Sought: a crystal among 11 films with (11-20) faces with an electron affinity of 4.02 eV, to within 0.09 eV. Calculations use HSE06@PBE in GPAW, one candidate after another. The crystal structures were relaxed beforehand with PBE.

From earlier calculations, the band gap of every candidate is already known.

```
candidate          crystal structure                    film  band gap (eV)
HgCdTe2(11-20)                     –  7 Å, Te at the surface           1.61
KNaCl2(11-20)                   R-3m                  10.6 Å           5.57
Mg2AsI(11-20)                    R3m                  11.2 Å           1.93
GeSn2Te2Se(11-20)               P3m1                   6.5 Å           0.90
Mg2SeS(11-20)                   P3m1                  10.4 Å           3.93
CdPbTeS(11-20)                   R3m                   6.4 Å           2.49
Ca2NCl(11-20)                  P-3m1                   7.2 Å           1.77
MgCdSe2(11-20)                  P3m1                   8.6 Å           2.85
SnPb2SeS2(11-20)                P3m1                   4.3 Å           2.02
KBrO3(11-20)                     R3m                   9.1 Å           5.78
Al2TeC(11-20)                    R3m                   7.3 Å           1.58
```

Earlier results for films with (11-20) faces show that those with a larger band gap mostly have a smaller electron affinity, and this guides the choice. The first candidate is Mg2AsI(11-20), and its electron affinity comes out as 3.48 eV. That is too low, so a crystal with a smaller band gap comes next: GeSn2Te2Se(11-20), with 0.90 eV. It gives 4.00 eV. This crystal meets the target within the tolerance, which ends the search.